Goal: find the shear strain between [11-20] and [0001] at which InAlSb2 (P3m1) has a band gap of 0.701 eV (±0.008 eV). All runs used G0W0@LDA in ABINIT. Geometries come from an earlier relaxation with PBEsol. Runs are only available at 0, +1.8, +3.6 and +5.4 %.

Starting at +3.6 %: 0.795 eV. That is too high, and one run doesn't tell which way to go, so I tried +5.4 %: 0.696 eV. This is within the tolerance, and the search is done.